Search among crystals that contain lithium for a given formation energy

Using MACE-MPA-0 in MACE, candidates from 10 crystals that contain lithium are calculated one after another to find a formation energy of -2.5437 eV/atom, within 0.0800 eV/atom. From earlier calculations, the volumes per atom of the candidates are as follows.

```
candidate,structure,volume per atom (Å³)
LiGaSe2,Ibam,25.68
LiSbTe2,R-3m,28.69
LiHf2AlO6,P4/mmm,13.45
LiInSe2,R-3m,21.88
Li4AlGa3O8,P-3m1,10.98
Li2GaBiO4,P-3m1,14.16
LiInSe2,I4_1/amd,22.52
LiTaO3,Cmcm,14.78
Li2La2Si3O10,I4/mmm,10.69
Li2NbAgO4,P-6m2,13.27
```

Among crystals that contain lithium, a larger volume per atom has mostly gone with a higher formation energy in earlier results. The choice of candidates follows this trend. First in line is Li2La2Si3O10, whose formation energy is -2.8692 eV/atom. This is too low, so a crystal with a larger volume per atom is next: LiHf2AlO6, with 13.45 Å³. It gives -2.5118 eV/atom. Thus the crystal being looked for is found after two runs.